Question: at which biaxial strain in the (0001) plane does the minimum direct gap of WS2 (P6_3/mmc) reach 1.83 eV, within 0.03 eV? I answer it with r2SCAN calculations in Quantum ESPRESSO. The geometries come from an earlier relaxation with PBE+D3(BJ). The settings available to me are 0, +1.2, +2.4 and +3.6 %, and no others.

At +3.6 % the first run gives 1.50 eV. The first run already sat at an end of the available settings and gave a value that is too low. Only one direction is left to try. I took +2.4 %, which gives 1.62 eV. The linear estimate from the last two runs is about +0.3 %. Nearest setting available: 0 %. Result: 1.92 eV. A straight line through the last two runs reaches the target at about +0.7 %. The nearest available setting is +1.2 %, which gives 1.77 eV. Search finished with no setting inside the tolerance. 0 % and +1.2 % sit next to each other and their results enclose 1.83 eV. The better of the two is +1.2 %, giving 1.77 eV. A straight line through both results crosses 1.83 eV at about +0.7 %.